This section determines the pressure for which NaN3 (C2/m) has a refractive index of 1.539, with a tolerance of 0.005. The calculations were done with Quantum ESPRESSO 7.5 at the PBEsol level. Runs are limited to 0, 1.5, 3, 4.5 and 6 GPa.

At 4.5 GPa, the calculated value is 1.625. The value lies above the target. To fix the direction, a further run at 6 GPa is made. It gives 1.640. Since the step increased the deviation, the setting is moved to the other side, to 3 GPa, giving 1.606. The result moved toward the target without reaching it, so the setting is taken further to 1.5 GPa, giving 1.581. A straight line through the last two points meets the target at about -1.0 GPa, so the next run is at 0 GPa, the nearest available setting. It gives 1.540. This meets the target of 1.539 within the tolerance, and the search stops here.